The minimum direct gap of WMoSeS3 (P3m1) depends on the strain along [1-100] under uniaxial stress. We look for the strain along [1-100] under uniaxial stress that gives 1.449 eV, within 0.010 eV. For this we run PBE+D3(BJ) calculations in GPAW. The calculations can be done only at -3, -1.5, 0, +1.5 and +3 %.

We begin with 0 %. This gives 1.407 eV. The result is below the target. We do not yet know the direction. A second run at −3 % gives 1.533 eV. Draw a straight line through the last two results. It meets the target near −1.0 %. The closest setting we can use is −1.5 %, which gives 1.474 eV. The settings −1.5 % and 0 % sit next to each other, and 1.449 eV lies between their results. The tolerance is not met by either. The nearest result is 1.474 eV, from −1.5 %. A straight line through both results crosses 1.449 eV at about −0.9 %.

All runs just described are gathered in the table below. Read it from top to bottom to follow the order of the work.

```
strain (%)  minimum direct gap (eV)
0                             1.407
−3                            1.533
−1.5                          1.474
```